## Finding the biaxial strain in the (001) plane that gives LaNbPb2O6 (Amm2) the wanted volume per atom

The question is at which biaxial strain in the (001) plane the volume per atom of LaNbPb2O6 (Amm2) reaches 18.75 Å³, within 0.02 Å³. We answer it with PBE calculations in VASP. We can only run the calculation at a fixed set of settings, namely -1.5, -0.75, 0, +0.75 and +1.5 %.

We start at 0 % and get 18.68 Å³. The current value is too low. It is known that stretching a crystal usually gives it more volume. Following that, the next setting is +1.5 %, with a result of 18.85 Å³. Using a straight line through the two latest runs, we'd expect the target at about +0.62 %. We run the nearest setting, +0.75 %, and get 18.76 Å³. Since this is within the tolerance of the target value, there is no need for another run.

The runs from the steps above are collected in the table below, in order.

\begin{tabular}{lr}
\hline
strain (\%) & volume per atom (Å³) \\
\hline
0 & 18.68 \\
1.5 & 18.85 \\
0.75 & 18.76 \\
\hline
\end{tabular}